# KNaO (half-Heusler): the pressure needed for a wanted mean nearest-neighbour distance

At which pressure does the mean nearest-neighbour distance of KNaO (half-Heusler) reach 2.45 Å, within 0.01 Å? I answer this with PET-OMAD-S calculations in UPET. The settings I can compute are limited to 0, 5, 10, 15 and 20 GPa.

The first run, at 0 GPa, gives 2.60 Å.

My current result is too high, and pressure usually brings the atoms closer together. I therefore chose 5 GPa and obtained 2.51 Å.

The linear estimate from the last two runs is about 8.3 GPa. I run the closest setting, 10 GPa, and get 2.45 Å.

It matches the target of 2.45 Å within the tolerance. Search complete.